I looked for the strain along [010] under uniaxial stress that brings the mean nearest-neighbour distance of Si10Ge5Sn (P1) to 2.373 Å, within 0.001 Å, using PET-OMat-S in UPET and trying one setting after another. The settings open to us are -3.6, -2.4, -1.2 and 0 %, and no other values can be run.

The first run, at 0 %, gave 2.395 Å. Since the value was too high and stretching a crystal usually moves its atoms apart, the sensible next step was -1.2 %. It gave 2.389 Å. The last two runs, joined by a straight line, point to about -4.4 %. I ran the nearest setting available, -3.6 %, which came out at 2.372 Å. Since this lies within the tolerance, the search was complete after three runs.